We have 9 crystals of four elements and want one whose effective hole mass is 0.579 mₑ, give or take 0.070 mₑ. We calculate the effective hole mass for one candidate after another with vdW-DF-cx in SIESTA 5.4.2. The table below collects the band gap of each candidate, as earlier calculations give it.

| candidate | structure | band gap (eV) |
|---|---|---|
| Sc2GaInO6 | R3 | 3.02 |
| ZnCd3Te2Se2 | Amm2 | 0.54 |
| InBAsN | P-6m2 | 0.66 |
| MgZnSeS | R3m | 2.01 |
| Sc2AlInN4 | P4/mmm | 0.83 |
| Na10In2Se7S | Pm | 1.53 |
| Li2TiWO6 | R3 | 2.82 |
| AlGa2As2P | Cm | 1.17 |
| Sc2Al3InN6 | Cm | 1.59 |

We lean on a trend from earlier results. In crystals of four elements, the ones with a larger band gap mostly show a larger effective hole mass, and that tells us where to look.

We start with Sc2AlInN4, and its effective hole mass comes out at 0.281 mₑ. Too low. We move to a larger band gap and take AlGa2As2P, whose band gap is 1.17 eV. It gives 0.182 mₑ. The rule of thumb fails for AlGa2As2P, whose result moves away from the target. We note that band gap isn't all that counts and keep going. Since we're below the target, we try Na10In2Se7S, with its larger band gap of 1.53 eV. It gives 0.543 mₑ. That is the one we want, so we stop the search after three runs.